### Setting the lattice parameter c of Si2Ge (Cm) through the pressure

For Si2Ge (Cm), we look for the pressure giving a lattice parameter c of 9.305 Å, accepting results within 0.010 Å. The calculations use PBE in GPAW. Only the settings 0, 2, 4 and 6 GPa are available for runs in this workflow.

We start at 6 GPa, which gives 9.176 Å. At this point the result is too low. It is known that pressure usually shortens the lattice parameters, so the search moves to 4 GPa, obtaining 9.237 Å. A linear estimate from the last two results puts the target at roughly 1.8 GPa, so the next run is at 2 GPa. It gives 9.303 Å. As this falls within the tolerance, the search is complete after three runs.